# Dependence of the density of Ca2ZrSnO6 (P4/mmm) on pressure

For Ca2ZrSnO6 (P4/mmm), the pressure was sought at which the density equalled 4.875 g/cm³ to within 0.010 g/cm³. The density was calculated with PET-MAD-S 1.6+D3(BJ) using UPET 0.3.1. No settings other than 0, 2.5, 5, 7.5 and 10 GPa could be used for the runs.

At 0 GPa, the initial calculation yielded 4.808 g/cm³. The current value was too low, and because pressure raises the density, the search turned to the side this implied. At 5 GPa the result was 4.945 g/cm³. A straight line through the last two results reached the target at about 2.4 GPa. The nearest available setting was 2.5 GPa, which gave 4.878 g/cm³. With 4.878 g/cm³ at 2.5 GPa, the target of 4.875 g/cm³ was met. In total, three runs were made.